# Finding the biaxial strain in the (0001) plane that gives Rh3Si2 (P-3m1) a target volume per atom

We look for the biaxial strain in the (0001) plane at which Rh3Si2 (P-3m1) has a volume per atom of 14.10 Å³, within 0.02 Å³, using MACE-MPA-0 calculations in MACE 0.3.16. Calculations are available only at the following settings: -2, -1, 0, +1 and +2 %.

The search begins at +1 %, with a result of 14.22 Å³. The value so far is too high. Since stretching a crystal usually gives it more volume, the next run moves to −1 %, which gives 14.02 Å³. A straight line through the last two runs reaches the target at about −0.2 %. The nearest available setting is 0 %, which gives 14.11 Å³. The search is complete, since the result now meets the target of 14.10 Å³ within the tolerance. It used three runs.